The question is which of 12 crystals that contain nitrogen has a mean nearest-neighbour distance of 2.31 Å, within 0.02 Å. The mean nearest-neighbour distance is calculated one candidate at a time with MACE-MPA-0 in MACE 0.3.16. The known mean atomic mass of each candidate is given in the following table.

```
candidate	mean atomic mass (u)
Ta2Nb3N5 (Immm)	71.1
Ba2N (R-3m)	96.2
Ga4AsPN2 (Amm2)	51.6
Ta2WN3 (P-6)	98.0
InAlN2 (I-42d)	42.5
ZrHgN2 (R-3m)	80.0
YSc3Al2N6 (C2)	30.1
Al4In2As3N3 (Cm)	50.4
LaLuN2 (P4/mmm)	85.5
Zr3CN2 (C2/m)	52.3
Y3ScSi6N8O6 (Cm)	28.7
YSc6AlN8 (Pmm2)	31.1
```

Within crystals that contain nitrogen, the mean atomic masses and mean nearest-neighbour distances from earlier results mostly rise together. A higher mean atomic mass thus points to a larger mean nearest-neighbour distance. This guides which candidate is tried next. First, YSc6AlN8 is calculated. The result is 2.22 Å. Too low, so we move to a higher mean atomic mass. The candidate is InAlN2, at 42.5 u. The calculation yields 1.97 Å. The result for InAlN2 moved away from the target, against the rule of thumb. So mean atomic mass is not all that counts. Since we are below the target, we look for a higher mean atomic mass. For ZrHgN2 it is 80.0 u, and the result is 2.32 Å. This matches the target of 2.31 Å within the tolerance. It is the crystal that was sought.